We looked for a crystal with a minimum direct gap of 1.531 eV, give or take 0.030 eV, among 8 crystals of space group P6_3/mmc. Candidates were calculated one by one with r2SCAN+rVV10 in VASP 6.6.1. The mean nearest-neighbour distance of every candidate is already known from earlier calculations:

| candidate | mean nearest-neighbour distance (Å) |
|---|---|
| ScN | 2.15 |
| MoS2 | 2.40 |
| InTe | 2.82 |
| WTe2 | 2.72 |
| WO2 | 2.04 |
| HfSe2 | 2.69 |
| LiO | 1.78 |
| LuGaO3 | 2.10 |

The choice is guided by earlier results for crystals of space group P6_3/mmc, where the minimum direct gap is mostly smaller when the mean nearest-neighbour distance is larger.

The first candidate is WO2, with a minimum direct gap of 1.702 eV.

Since that is too high, we pick ScN, whose mean nearest-neighbour distance is larger at 2.15 Å. Its result is 1.535 eV.

That fits, so the search stops with this crystal.